I looked for one of 12 crystals of two elements with a density of 7.65 g/cm³ within 0.20 g/cm³, calculating the candidates one by one with rev-vdW-DF2 in VASP. The table below lists each candidate together with its mean atomic mass, known beforehand.

| candidate | structure | mean atomic mass (u) |
|---|---|---|
| CdSe | Cmcm | 96 |
| BN | WC type | 12 |
| MoTe2 | P6_3/mmc | 117 |
| SiSe2 | Pa-3 | 62 |
| TeCl2 | rutile | 66 |
| GaSe | rock salt | 74 |
| SnS2 | P6_3mc | 61 |
| GeBr4 | P-43m | 78 |
| PdCl2 | R-3m | 59 |
| MnBr2 | C2/m | 72 |
| ZrB2 | P6/mmm | 38 |
| Al2Au | antifluorite | 84 |

For crystals of two elements, previous results suggest that where the mean atomic mass is higher, the density is mostly higher too. I let that guide the search. I started with SiSe2, which came out at 5.20 g/cm³. That is too low, so the next candidate had a higher mean atomic mass: MoTe2, at 117 u. It gave 7.67 g/cm³. So this is the crystal in question, and the search ended after two runs.